Which of 10 crystals that contain aluminium has a band gap of 1.13 eV, within 0.05 eV? The band gap is calculated with PBEsol in VASP 6.6.1, one candidate at a time.

Previous calculations provide the following mean nearest-neighbour distance for the candidates.

\begin{tabular}{lrr}
\hline
candidate & structure & mean nearest-neighbour distance (Å) \\
\hline
AlGaIn2Sn8P4 & P-6m2 & 2.803 \\
Al3Ga4As6P & I-4m2 & 2.438 \\
Ti4Al3Ga & Cmmm & 2.782 \\
AlGaBi2O6 & R3 & 1.995 \\
Al3InSb3As & Cm & 2.595 \\
AlGa3Ag4S8 & C2 & 2.333 \\
MnAl2 & fluorite & 2.531 \\
TaNbAl6 & Cmmm & 2.705 \\
Al2Ga2SbAs3 & P-4m2 & 2.493 \\
NbAlCoPt & Pmmm & 2.625 \\
\hline
\end{tabular}

The search is guided by earlier results for crystals that contain aluminium, in which a larger mean nearest-neighbour distance mostly came with a smaller band gap.

For Al3Ga4As6P, the first candidate, the band gap is 1.01 eV.

Below target, so the next candidate is AlGa3Ag4S8, with a smaller mean nearest-neighbour distance of 2.333 Å. It gives 1.15 eV.

This crystal is the one sought, and the search stops after two runs.